The task is to find the share of Te replaced by S for which the formation energy of AgInTe2 (I-42d) equals −0.38 eV/atom, allowing 0.01 eV/atom. Runs are done with r2SCAN in VASP. We are restricted to 0, 25, 50, 75 and 100 %. Any other setting cannot be run.

First run at 75 %: −0.51 eV/atom. Since the value is too low and one run cannot show the trend, a run at 100 % follows. It gives −0.58 eV/atom.

A straight line through the last two runs reaches the target at about 29 %. Nearest available setting is 25 %, which gives −0.41 eV/atom. Still short of the target after the last step, so further in the same direction, to 0 %. Result: −0.38 eV/atom. Inside the tolerance, so search finished. Total: four runs.

The table below gives every run, in the order carried out.

| share replaced (%) | formation energy (eV/atom) |
|---|---|
| 75 | −0.51 |
| 100 | −0.58 |
| 25 | −0.41 |
| 0 | −0.38 |